Using PBEsol in VASP, we calculated the density for one candidate at a time in order to find which of 15 crystals of space group P4/mmm reaches 9.39 g/cm³ within 0.30 g/cm³.

The mean atomic mass, which is already known for every candidate, is listed below.

| candidate | mean atomic mass (u) |
|---|---|
| ZnCdSn2O4 | 59.90 |
| TaP4 | 60.97 |
| LiInCl2 | 48.16 |
| Co9Ni2Pt | 70.24 |
| K3BaSe2I | 77.07 |
| Al3Cu | 36.12 |
| SeS | 55.52 |
| Ca2ScSbO6 | 34.29 |
| CaPd5Se | 93.02 |
| CoPtSi4 | 61.06 |
| KAgCl2 | 54.47 |
| Ta2CoCu | 121.09 |
| AlInAs2 | 72.91 |
| Fe9CoPd2 | 64.53 |
| LiTl2BiCl6 | 83.74 |

In previous work on crystals of space group P4/mmm, crystals with a higher mean atomic mass were found for the most part to have a higher density. This observation informed the order in which candidates were examined.

1. The first candidate, K3BaSe2I, gave a density of 3.07 g/cm³.
2. To raise the value, a candidate with a higher mean atomic mass was selected. Ta2CoCu, with 121.09 u, gave 14.32 g/cm³.
3. Linear estimation from the two most recent results points to a mean atomic mass of about 101.80 u. Among the remaining crystals, CaPd5Se, with 93.02 u, is closest and gave 9.30 g/cm³.

As the value lies within the tolerance, this is the crystal sought, found after three runs.